This section describes how I searched 12 crystals that contain sodium for a longitudinal speed of sound of 4.532 km/s (within 0.100 km/s), computing the longitudinal speed of sound for each candidate in turn with MACE-MPA-0 in MACE. Each candidate's mean nearest-neighbour distance was already available from earlier calculations. I list them here.

```json
[
  {"candidate": "NaTa2BiO6", "structure": "Fm-3m", "mean nearest-neighbour distance (Å)": 2.182},
  {"candidate": "NaLuBiI", "structure": "P4/mmm", "mean nearest-neighbour distance (Å)": 3.112},
  {"candidate": "NaLiTa2O6", "structure": "Pmm2", "mean nearest-neighbour distance (Å)": 2.010},
  {"candidate": "BaNa3Sr2P3", "structure": "Amm2", "mean nearest-neighbour distance (Å)": 3.027},
  {"candidate": "Na3LiI4", "structure": "P-43m", "mean nearest-neighbour distance (Å)": 2.937},
  {"candidate": "Na2Li4MnCl8", "structure": "I4/mmm", "mean nearest-neighbour distance (Å)": 2.620},
  {"candidate": "Na3P", "structure": "ReO3 type", "mean nearest-neighbour distance (Å)": 2.737},
  {"candidate": "NaSn2BiO6", "structure": "R3", "mean nearest-neighbour distance (Å)": 2.133},
  {"candidate": "Na5Sr2As3", "structure": "I4/mmm", "mean nearest-neighbour distance (Å)": 3.113},
  {"candidate": "NaLiS2", "structure": "P3m1", "mean nearest-neighbour distance (Å)": 2.464},
  {"candidate": "Na2CrInO4", "structure": "C2/m", "mean nearest-neighbour distance (Å)": 2.175},
  {"candidate": "NaBi3", "structure": "Cu3Au type", "mean nearest-neighbour distance (Å)": 3.509}
]
```

To choose among the candidates, I relied on earlier results for crystals that contain sodium: in these, the longitudinal speed of sound is mostly lower where the mean nearest-neighbour distance is larger.

For the first candidate, Na2Li4MnCl8, the calculation gives 4.374 km/s.

To raise the result, I turned to NaLiS2, which has a smaller mean nearest-neighbour distance of 2.464 Å. Its result is 4.530 km/s.

The search therefore ends here, with this crystal as the one sought.